### Search over biaxial strain in the (0001) plane for a wanted density in Ga3AsN2 (P3m1)

Which biaxial strain in the (0001) plane brings the density of Ga3AsN2 (P3m1) to 5.922 g/cm³ within 0.008 g/cm³? PBEsol runs in VASP 6.6.1 decide it. The settings are limited to -1, -0.5, 0, +0.5 and +1 %.

First run at 0 %: 5.888 g/cm³. So far the value is too low. It is known that stretching a crystal usually lowers its density, so the next run uses -0.5 % and gives 5.927 g/cm³. This is within tolerance, and the search ends after two runs. An interpolation between runs puts exactly 5.922 g/cm³ at about -0.436 %.